### Finding the biaxial strain in the (0001) plane that gives K2RuBr3Cl3 (R3m) a chosen volume per atom

The target is a volume per atom of 30.70 Å³ for K2RuBr3Cl3 (R3m), within 0.06 Å³, and the variable to adjust is the biaxial strain in the (0001) plane. Each run was a calculation with PBE in VASP. In practice, runs were possible at the following settings and no others: 0, +1, +2 and +3 %.

The search began with a run at 0 %, giving 29.92 Å³. It is known that stretching a crystal usually gives it more volume. As the result up to this point was too low, this pointed towards +1 %, which gave 30.30 Å³.

The last two runs, joined by a straight line, point to about +2.1 %. At +2 %, the closest setting to that, the value is 30.69 Å³. The result is within the tolerance of the target, so the search finished after three runs.